Target: a band gap of 1.39 eV, within 0.20 eV, among 11 crystals of space group Imm2. Each candidate is calculated in turn using PBE in Quantum ESPRESSO 7.5. Earlier calculations supply the formation energy for the candidates, tabulated here.

```json
[
  {"candidate": "K2NaLiAu4S4", "formation energy (eV/atom)": -0.68},
  {"candidate": "BiSbTe2Se", "formation energy (eV/atom)": -0.04},
  {"candidate": "Ga2SbAsP2", "formation energy (eV/atom)": -0.09},
  {"candidate": "SrHfAl2O6", "formation energy (eV/atom)": -3.03},
  {"candidate": "Ti4Al7Co", "formation energy (eV/atom)": -0.41},
  {"candidate": "Al2SnPbO6", "formation energy (eV/atom)": -1.99},
  {"candidate": "BaHfAl2O6", "formation energy (eV/atom)": -2.90},
  {"candidate": "Hf2Si4SnPbO16", "formation energy (eV/atom)": -2.30},
  {"candidate": "Hg3TeSe2", "formation energy (eV/atom)": -0.18},
  {"candidate": "SiSn8C", "formation energy (eV/atom)": 0.39},
  {"candidate": "BeCd2O3", "formation energy (eV/atom)": -1.44}
]
```

Among crystals of space group Imm2, a higher formation energy has mostly gone with a smaller band gap in earlier results. The choice follows this. A first calculation, for BiSbTe2Se, gives 0.00 eV. The last result is too low, so a crystal with a lower formation energy comes next: BeCd2O3, at −1.44 eV/atom. It gives 0.47 eV. That is too low. The next candidate has a lower formation energy: Hf2Si4SnPbO16 (−2.30 eV/atom), which gives 1.33 eV. The result is close enough to the target, and the search among crystals stops here.